I looked for the biaxial strain in the (010) plane that gives Ti3VSi2Ge2 (Pm) a strain normal to the plane of 2.00 %, allowing 0.20 % either way. The calculations use PBEsol in VASP. The available runs cover -2.4, -1.2, +1.2 and +2.4 % and nothing in between.

I start at +2.4 % and get -1.97 %. At this point the value was too low, and it is known that a crystal that is stretched in a plane usually gets thinner across it. Following that, I tried -1.2 %, which gave 1.02 %. The linear estimate from the last two points is -2.4 %. I take -2.4 % as the nearest available setting. It gives 2.07 %. This result meets the target within the tolerance, and three runs were enough.